A minimum direct gap of 4.11 eV, within 0.01 eV, was sought for HfO2 (rutile) by varying the pressure. All runs were performed with PBE in Elk 10.4.9. No settings other than 0, 3, 6 and 12 GPa can be used in the calculations.

The first run, at 0 GPa, gave 3.94 eV. With the first run placed at the end of the range and its value found to be too low, the settings on one side were excluded. The calculation at 3 GPa followed and gave 3.98 eV. A straight line through the last two runs reaches the target at about 12.8 GPa. The nearest available setting, 12 GPa, gave 4.11 eV. The value agrees with the target of 4.11 eV within the tolerance, and the search was therefore stopped after three runs.